For Sc4AlN5 (I4/mmm), the pressure was sought at which the density equals 4.335 g/cm³ to within 0.009 g/cm³, using the unnamed plane-wave code with r2SCAN. Only the settings 0, 2.5, 5, 7.5 and 10 GPa can be used for the runs.

An initial calculation at 10 GPa resulted in 4.418 g/cm³.

Because pressure raises the density, a result that is too high indicates on which side the next setting lies. 5 GPa was therefore run, giving 4.329 g/cm³.

This is within the tolerance of the target, and the search was ended after two runs.